This search looks for the thickness of a film with (010) faces at which the electron affinity of ZrO2 (P2_1/c) comes to 1.182 eV, to within 0.004 eV. PBE calculations, run in SIESTA 5.4.2. The available settings are 5.2, 7.9, 10.5 and 13.1 Å, and no others can be run.

Run 1: 7.9 Å, result 1.130 eV. Too low, and the direction is not yet known. Second run at 10.5 Å: 1.106 eV. Direction reversed. Run at 5.2 Å returns 1.183 eV. Close enough to the target of 1.182 eV. Search finished.